## C (P6_3/mmc): setting the mean nearest-neighbour distance by means of biaxial strain in the (0001) plane

This section describes a search for the biaxial strain in the (0001) plane that brings the mean nearest-neighbour distance of C (P6_3/mmc) to 1.541 Å, within 0.003 Å. All runs use PBE in VASP. Calculations are available only at the following settings: -2, -1, 0, +1 and +2 %.

The search begins at -2 %, where the result is 1.516 Å. With the value too low, the relation that stretching a crystal usually moves its atoms apart determines the side on which to continue. The run at 0 % returns 1.542 Å. With 1.542 Å at 0 %, the target is reached, and no further runs are required. From the runs on either side, the setting that gives exactly 1.541 Å is estimated by interpolation to be about -0.08 %.